Goal: among 9 crystals of space group Pna2_1, find one with a density of 3.058 g/cm³ within 0.100 g/cm³. The density is computed with PBE in VASP for one candidate after another.

Known values of the mean atomic mass for all candidates:

| candidate | mean atomic mass (u) |
|---|---|
| CdZnS2 | 60.5 |
| BeCdO2 | 38.4 |
| ZnSiN2 | 30.4 |
| SiBN2 | 16.7 |
| MgSiN2 | 20.1 |
| Cd2TeO | 92.1 |
| GaAlN2 | 31.2 |
| ZnGeN2 | 41.5 |
| ScAlN2 | 25.0 |

My choice follows a trend from earlier results for crystals of space group Pna2_1: a higher mean atomic mass mostly means a higher density.

For CdZnS2, the first candidate, I get 4.378 g/cm³. Above the target, so next comes BeCdO2, whose mean atomic mass is lower at 38.4 u. It gives 5.854 g/cm³. The result for BeCdO2 moved away from the target, against the rule of thumb, so mean atomic mass is not the only factor. I continue the search. Since the result is above the target, I picked a crystal with a lower mean atomic mass: SiBN2, at 16.7 u. It gives 2.784 g/cm³. A straight line through the last two results puts the target at a mean atomic mass of about 18.6 u. Of the remaining candidates, MgSiN2 comes nearest (20.1 u), and it gives 3.082 g/cm³. That is within tolerance of the target, so this is the crystal the search was for.